Selecting from crystals of space group I4/mmm by formation energy

We seek, among 11 crystals of space group I4/mmm, one with a formation energy of −0.8449 eV/atom (tolerance 0.1000 eV/atom). Candidates are calculated one by one with MACE-MPA-0 in MACE 0.3.16. We begin with the mean nearest-neighbour distance of each candidate, known from earlier calculations.

| candidate | mean nearest-neighbour distance (Å) |
|---|---|
| Mg2SiO4 | 1.824 |
| Ba3Sc2O6 | 2.234 |
| Ni2PdSi6 | 2.380 |
| Zr3TiN4 | 2.245 |
| Ba4TaNbAl2O12 | 2.158 |
| ThCo2Si2 | 2.476 |
| Hf4TaC5 | 2.279 |
| CaMn2Ga2 | 2.647 |
| CuPd3 | 2.736 |
| Ba3PdO4 | 2.339 |
| HfNb4N5 | 2.216 |

Earlier results for crystals of space group I4/mmm show that those with a larger mean nearest-neighbour distance mostly have a higher formation energy. This guides the choice.

Starting with CaMn2Ga2, the calculated formation energy is −0.1712 eV/atom. Above target, so the next candidate has a smaller mean nearest-neighbour distance. This is ThCo2Si2, at 2.476 Å, giving −0.8094 eV/atom. We have found the crystal matching −0.8449 eV/atom, after two runs.